# The biaxial strain in its plane at which ZrS2 (single layer) reaches a given band gap

This part of the data set asks at which biaxial strain in its plane the band gap of ZrS2 (single layer) reaches 1.405 eV, within 0.020 eV. The answer comes from calculations with PBE in VASP 6.6.1. Within this data set, results can only be looked up at -2, -1, 0, +1 and +2 %.

At +1 %, the first calculation gives 1.300 eV. That is too low, but one result alone does not tell which way to move. So the next run is at 0 %, which gives 1.190 eV. Following a straight line through the two most recent runs, the target would be met at roughly +2.0 %. At +2 %, the nearest setting, the result is 1.402 eV. That lies close enough to the target of 1.405 eV, so no further runs are needed.